# Identifying a crystal with a given maximum zone-centre phonon frequency without LO shift among crystals of space group F-43m that contain palladium

The task is to find, among 9 crystals of space group F-43m that contain palladium, a crystal whose maximum zone-centre phonon frequency without LO shift is 363.06 cm⁻¹, within 8.00 cm⁻¹. Each candidate is calculated in turn with PBE as implemented in GPAW. As a starting point, the table below gives the mean nearest-neighbour distance of each candidate, taken from earlier calculations.

```
candidate  mean nearest-neighbour distance (Å)
Li2InPd                                   2.78
LiMgAuPd                                  2.77
LuZnAlPd                                  2.84
ScZnAlPd                                  2.77
Li2AlPd                                   2.65
LiMgCdPd                                  2.82
LiMgHgPd                                  2.83
Li2GaPd                                   2.65
YZnAlPd                                   2.87
```

For crystals of space group F-43m that contain palladium, earlier results indicate that the maximum zone-centre phonon frequency without LO shift is mostly lower when the mean nearest-neighbour distance is larger. The search makes use of this.

For LiMgHgPd, the first candidate, the maximum zone-centre phonon frequency without LO shift comes out as 331.12 cm⁻¹.

With the result below the target, we continue with Li2InPd, whose mean nearest-neighbour distance is smaller at 2.78 Å. It gives 366.16 cm⁻¹.

This value agrees with the target of 363.06 cm⁻¹ within the tolerance, so this crystal is the one looked for.